Of 13 crystals that contain arsenic, we looked for one with a band gap of 0.482 eV to within 0.080 eV, calculating the band gap with B3LYP in VASP for one candidate at a time. All structures had first been relaxed with PBEsol.

The known mean atomic mass of all candidates is given below.

\begin{tabular}{lr}
\hline
candidate & mean atomic mass (u) \\
\hline
CsLuScAsC (Pmm2) & 87.95 \\
AlInAsP (Pmn2\_1) & 61.92 \\
Al4SbAsP2 (Pm) & 45.82 \\
Ga2SbAs (P-4m2) & 84.03 \\
Li3As (P6\_3/mmc) & 23.94 \\
Ga3SbAs2 (I-4m2) & 80.13 \\
Al3SbAs2 (I-4m2) & 58.76 \\
Al6Sb2As3P (Cm) & 55.10 \\
AlAs (zinc blende) & 50.95 \\
GaAl3As4 (P-43m) & 56.29 \\
TaNb3Bi2As2 (Cm) & 128.43 \\
AlIn2As3 (P3m1) & 80.23 \\
In3SbAs2 (I-4m2) & 102.68 \\
\hline
\end{tabular}

For crystals that contain arsenic, a higher mean atomic mass had mostly come with a smaller band gap in earlier results, so the search followed that trend.

For the first candidate, GaAl3As4, the band gap came out as 2.379 eV. The value exceeded the target, so we moved to a higher mean atomic mass and took TaNb3Bi2As2 (128.43 u), which gave 0.000 eV. A straight line through the last two results put the target at a mean atomic mass of about 113.81 u. Of those left, In3SbAs2 came nearest, at 102.68 u, and gave 0.456 eV. This crystal was the one sought, which ended the search.